Goal: among 13 crystals of four elements, find one with a maximum zone-centre phonon frequency without LO shift of 409.88 cm⁻¹ (tolerance 20.00 cm⁻¹). Each candidate is calculated separately in MACE 0.3.16 at the MACE-MPA-0 level.

The table below gives the mean nearest-neighbour distance of the candidates as found in earlier calculations.

| candidate | mean nearest-neighbour distance (Å) |
|---|---|
| Pd2Ru3Si3Ge2 (Cmmm) | 2.575 |
| LiLaSn2O6 (P4/mmm) | 2.190 |
| La3Ti2RuO9 (P4/mmm) | 2.113 |
| Sr2Au2AsP (P-6m2) | 2.808 |
| VZn4AlO8 (P2/m) | 1.918 |
| SiGePb2O8 (Cmm2) | 1.908 |
| Al5B2As5P2 (R3m) | 2.296 |
| BaCaRu2O6 (Imm2) | 2.108 |
| NaPtRhBi (F-43m) | 2.881 |
| GaInSbN (P3m1) | 2.206 |
| AlGaIn2S6 (P-6m2) | 2.451 |
| Ti2GaAgO6 (P4/mmm) | 2.074 |
| ZrTaPb2O6 (Fm-3m) | 2.212 |

Guide for the choice: in earlier results for crystals of four elements, a larger mean nearest-neighbour distance mostly comes with a lower maximum zone-centre phonon frequency without LO shift. Starting with LiLaSn2O6, the maximum zone-centre phonon frequency without LO shift comes out at 744.02 cm⁻¹. Since the value is too high, a crystal with a larger mean nearest-neighbour distance is chosen next. This is Sr2Au2AsP, with 2.808 Å, and it gives 175.54 cm⁻¹. Linear estimate: target at a mean nearest-neighbour distance near 2.553 Å. Of the remaining candidates, Pd2Ru3Si3Ge2 at 2.575 Å comes closest. Result: 269.53 cm⁻¹. By a straight-line estimate the target lies at a mean nearest-neighbour distance of about 2.227 Å. Next is ZrTaPb2O6 (2.212 Å), the closest left: 673.45 cm⁻¹. On a linear estimate, the required mean nearest-neighbour distance is about 2.449 Å. The nearest remaining crystal, AlGaIn2S6 with 2.451 Å, gives 404.18 cm⁻¹. That matches. Search done after five runs.